W (bcc): biaxial strain in the (001) plane required for a target density

Search over the biaxial strain in the (001) plane for W (bcc), target density 19.82 g/cm³, tolerance 0.07 g/cm³. Method PBEsol, program unnamed. Settings that can be run are limited to -3, -1.5, 0, +1.5 and +3 %.

The first calculation, at 0 %, yields 19.48 g/cm³. With the value too low, -1.5 % is taken next, since stretching a crystal usually lowers its density. Obtained: 19.83 g/cm³. The target was 19.82 g/cm³, and this result is within tolerance. Done.